# Screening crystals that contain zinc by band gap

One candidate at a time, calculations with WC in GPAW 26.7.0 determine the band gap until one of 13 crystals that contain zinc gives 2.104 eV within 0.080 eV. Before these calculations, a relaxation with PBEsol fixed the crystal structures.

Below, the table shows the mean atomic mass of each candidate, available beforehand.

```
candidate   structure  mean atomic mass (u)
VZn4N4          P-43m                  40.9
MgZn2CdO4          Pm                  41.4
Mg4ZnCdO6          Cm                  30.9
ZnPdP4             Pc                  49.3
Zn2AsI           R-3m                  83.1
TiZn        CsCl type                  56.6
Zn2SO              Cm                  44.7
V2ZnCdO7         C2/m                  35.6
Mg2ZnCd3O6         Cm                  45.6
NaZnAs         P4/nmm                  54.4
ZnHgTeS        P4/mmm                 106.4
ZnPb2Se3         P3m1                 119.4
ZnSiAs2         I-42d                  60.8
```

Earlier results for crystals that contain zinc show that those with a higher mean atomic mass mostly have a smaller band gap. This guides the choice of candidates.

Starting with Zn2AsI, the search obtains 0.000 eV. Since the value lies below the target, the search picks Mg4ZnCdO6, whose mean atomic mass of 30.9 u is lower. It gives 2.113 eV. This crystal meets the target of 2.104 eV, so no further candidate follows.